At which thickness of a film with (10-10) faces does the density of states near the Fermi level of CoAg (R-3m) reach 1.6 states/eV per atom, within 0.1 states/eV per atom? PBE calculations in GPAW answer this. The answer is limited to the computed settings, which are 3.9, 4.7, 5.5 and 6.3 Å.

The search begins at 5.5 Å with a result of 1.2 states/eV per atom. This is too low, and one run does not show which way to go, so a second run is made at 4.7 Å. It gives 1.4 states/eV per atom. The last step went the right way but not far enough, so 3.9 Å is next. It gives 1.6 states/eV per atom. This value is close enough to 1.6 states/eV per atom, so no further runs are needed. Total: three runs.